Goal: a transverse speed of sound of 1.405 km/s, within 0.040 km/s, among 11 crystals that contain cadmium. Method PET-OMAD-S, program UPET, one crystal per run. Earlier calculations give the following volume per atom for the candidates.

```
candidate     structure  volume per atom (Å³)
Ga2CdS4             I-4                  22.2
Cd6Te3Se2S           Pm                  30.4
InCdS2Br           C2/m                  23.8
GaIn3Cd2O8         R-3m                  13.3
MgIn4CdSe8        F-43m                  26.0
Zn3CdSe4           P3m1                  23.8
MgCd7Te5Se3          Cm                  31.6
ZnCd4Se3S2           Cm                  25.4
Cd2Ag4GeSnS8         Pm                  23.0
CdSnBiAs            R3m                  32.2
KLiCdTe2          I-4m2                  30.1
```

For crystals that contain cadmium, earlier results give a trend: where the volume per atom is larger, the transverse speed of sound is mostly lower. The choice of candidates follows this.

Start with KLiCdTe2: 1.298 km/s. To bring the result up, MgIn4CdSe8 is calculated next, with a smaller volume per atom of 26.0 Å³. It gives 1.390 km/s. This crystal fits. No further candidates checked.